Search over biaxial strain in the (0001) plane for a target mean nearest-neighbour distance of Na3TaNb2O9 (P-3m1)

At which biaxial strain in the (0001) plane does the mean nearest-neighbour distance of Na3TaNb2O9 (P-3m1) reach 2.164 Å, within 0.001 Å? SevenNet-l3i5 calculations in SevenNet 0.13.0 are used to find out. The accessible settings are limited to 0, +1, +2 and +3 %.

The search begins at 0 %, with a result of 2.161 Å. The current value is too low. It is known that stretching a crystal usually moves its atoms apart. Accordingly, +2 % comes next and yields 2.168 Å. The last two runs, joined by a straight line, point to about +0.9 %. At +1 %, the nearest setting available, the result is 2.164 Å. This is within the tolerance, so the search ends after three runs.

For reference, the full sequence of runs is tabulated below.

```
strain (%)  mean nearest-neighbour distance (Å)
0                                         2.161
2                                         2.168
1                                         2.164
```